A formation energy of -0.223 eV/atom, with a tolerance of 0.030 eV/atom, is to be found among 12 crystals of space group Fmm2. Each candidate is calculated separately with PBEsol in CP2K.

The mean atomic mass is already known for every candidate and is listed below.

| candidate | mean atomic mass (u) |
|---|---|
| Li6Zn2Pt6GeSn | 96 |
| AlGaAsP | 51 |
| SiSn3 | 96 |
| Hg2Pb2TeSe3 | 148 |
| Ta3Co2Mo | 126 |
| Cs4Si3Te3 | 100 |
| MgZnCd2Se2S2 | 67 |
| Hg2Pb2Te3Se | 160 |
| Al3GaSb2As2 | 68 |
| La3GeN3O2 | 63 |
| NbWMoSi6 | 60 |
| Cs4Si3Se3 | 85 |

The choice was guided by a trend seen in earlier results for crystals of space group Fmm2: a higher mean atomic mass mostly comes with a higher formation energy.

The first candidate is MgZnCd2Se2S2, for which a formation energy of -0.790 eV/atom is obtained.

To bring the result up, Cs4Si3Te3 was tried, having a higher mean atomic mass of 100 u. It gives -0.341 eV/atom.

This is too low, so a crystal with a higher mean atomic mass is taken next: Hg2Pb2TeSe3, with a mean atomic mass of 148 u. It gives -0.164 eV/atom.

From a straight line through the two most recent results, a mean atomic mass of about 132 u is expected to meet the target. Ta3Co2Mo, with 126 u, is nearest among those left and yields -0.206 eV/atom.

The result lies within tolerance, so this is the crystal being searched for.